Objective: find the share of As replaced by Sb at which the volume per atom of Ga4As3P (P-43m) reaches 24.62 Å³, within 0.20 Å³. Method: PET-OMat-S calculations in UPET. Calculations can be carried out for 0, 33.3, 66.7 and 100 % only, and at no other setting.

At 0 %, the first result is 23.06 Å³.

Result of the first run, made at an extreme setting: too low. This leaves settings on one side only. 33.3 % is run next and gives 24.55 Å³. The target of 24.62 Å³ is met within tolerance, and the search stops here.